Which pressure gives TiAl (P4/mmm) a minimum optical phonon frequency of 291 cm⁻¹? We accept any result within 1 cm⁻¹. To find out, we run LDA calculations in SIESTA. Keep in mind that only a few settings are available. They are 0, 2, 4, 6 and 8 GPa.

Our starting point is 0 GPa. There the calculation gives 272 cm⁻¹.
A result that is too low at the outermost setting leaves only one direction open. The subsequent run therefore used 2 GPa, for which the value was 276 cm⁻¹.
A linear estimate from the last two runs points to about 9.5 GPa. We cannot use that exact value. The closest setting is 8 GPa, and it gives 291 cm⁻¹.
That is what we wanted. The target of 291 cm⁻¹ is reached within the tolerance, and the search ends after three runs.